The aim of this part of the work was to locate the biaxial strain in the (10-10) plane for which the density of ScB2 (P6/mmm) equals 3.71 g/cm³ within a tolerance of 0.01 g/cm³. The calculations were carried out with CHGNet 0.3.0 in the chgnet package. Since runs are possible only at -1.6, -0.8, 0, +0.8 and +1.6 %, the answer is restricted to these values.

The first calculation, at +0.8 %, gives 3.62 g/cm³. It is known that stretching a crystal usually lowers its density. As the current result was too low, this pointed to −0.8 % as the next setting, and the run there gave 3.67 g/cm³.

From a linear estimate through the previous two runs, the target should lie at about −2.08 %. The closest setting that can be used is −1.6 %, and it gives 3.71 g/cm³. This value lies within the tolerance, so the search was complete after three runs.